Among 16 crystals of space group R-3m, a crystal with a volume per atom of 32.56 Å³, within 0.80 Å³, is sought. Each volume per atom comes from a TPSS calculation in VASP 6.6.1, done one candidate after another. Each candidate's mean atomic mass is known beforehand and shown in the table below.

\begin{tabular}{lr}
\hline
candidate & mean atomic mass (u) \\
\hline
Mg6Sb3As & 58.6 \\
Ge5Te3Se2 & 90.4 \\
TaVC2 & 64.0 \\
Y4Hf3SnO14 & 56.1 \\
CaZrAs2 & 70.3 \\
CaZrP2 & 48.3 \\
InCuO2 & 52.6 \\
InAlN2 & 42.5 \\
Pb2TeSe & 155.2 \\
YAlN2 & 36.0 \\
AgAu3O2 & 121.8 \\
ZnSiN2 & 30.4 \\
CaZrSb2 & 93.7 \\
PdSn & 112.6 \\
KLaO2 & 52.5 \\
CaZrBi2 & 137.3 \\
\hline
\end{tabular}

Among crystals of space group R-3m, a higher mean atomic mass has mostly gone with a larger volume per atom in earlier results. The search uses this as a guide.

First, Y4Hf3SnO14 is calculated, giving 13.04 Å³. Pb2TeSe follows, as its mean atomic mass of 155.2 u is higher and the last result was too low. The result is 32.05 Å³. That value lies within the tolerance, and the search among crystals ends here after two runs.